# Finding the biaxial strain in the (0001) plane that gives Si3GeSn2C4 (P3m1) a chosen density

In this part I wanted to find out at which biaxial strain in the (0001) plane the density of Si3GeSn2C4 (P3m1) reaches 5.10 g/cm³, within 0.01 g/cm³. To answer this I ran calculations with rev-vdW-DF2 in VASP. Runs were possible only at -2.25, -1.5, -0.75 and 0 %, so I had to choose from these values.

I began with a run at -2.25 %, which gave 5.24 g/cm³. Because stretching a crystal usually lowers its density, and my value was too high, I tried -1.5 % next and obtained 5.17 g/cm³. A linear estimate from the last two runs put the target at about -0.75 %. I could not use that value exactly, so I ran -0.75 % instead and obtained 5.10 g/cm³. The result is within the tolerance, which ended the search after three runs.